Selecting among crystals that contain yttrium by transverse speed of sound

Calculations with PET-OMat-S in UPET 0.3.1 determine the transverse speed of sound of 15 crystals that contain yttrium, one at a time, until one comes to 1.2 km/s, within 0.2 km/s. Earlier calculations provide the mean nearest-neighbour distance of all candidates. They are listed here.

\begin{tabular}{lrr}
\hline
candidate & structure & mean nearest-neighbour distance (Å) \\
\hline
YHfFe4 & F-43m & 2.64 \\
Y2Ga8Cu & P4/mmm & 2.79 \\
YSc2Al3N6 & Cm & 2.10 \\
Y2Sc4GaInN8 & Fmm2 & 2.21 \\
CaY2TeSe3 & Pm & 2.89 \\
YMgPt & P-62m & 2.85 \\
Y2AlGaP4 & Cm & 2.47 \\
YNbFe4 & F-43m & 2.62 \\
Y3Sc4N7 & C2/m & 2.30 \\
YAl10InN12 & P-1 & 2.00 \\
LaYGa4Rh6 & P6/mmm & 2.63 \\
YVAl6 & I4mm & 2.77 \\
YAl3Ag2 & P6/mmm & 2.73 \\
YSc8AlN10 & Cmmm & 2.22 \\
YTl3 & Cu3Au type & 3.38 \\
\hline
\end{tabular}

Earlier data on crystals that contain yttrium show that the transverse speed of sound is mostly lower where the mean nearest-neighbour distance is larger. This holds for crystals that contain yttrium and directs the search.

1. For YHfFe4, the first candidate, the transverse speed of sound comes out as 2.4 km/s.
2. Too high, so the search moves to a larger mean nearest-neighbour distance. CaY2TeSe3, with 2.89 Å, gives 2.3 km/s.
3. This is too high, so a crystal with a larger mean nearest-neighbour distance is next: YTl3, at 3.38 Å. It gives 1.2 km/s.

This is the crystal sought. The search took three runs.